This search concerned the strain along [0001] under uniaxial stress needed for InGaZnO4 (R3m) to reach a minimum direct gap of 4.01 eV, within 0.01 eV. The minimum direct gap was calculated with PBE0, using the unnamed plane-wave code. Prior to these calculations, LDA had been used to relax the crystal structures. Only the settings -4.5, -3, -1.5 and 0 % were available for the runs.

Starting at 0 %, the first result was 3.85 eV. At the outermost setting the value was too low. This left the settings on one side only, and of these -1.5 % was taken next. It gave 3.91 eV. A straight line through the last two runs reached the target at about -4.0 %. The nearest available setting was -4.5 %, which gave 4.01 eV. This met the target within the tolerance, which concluded the search.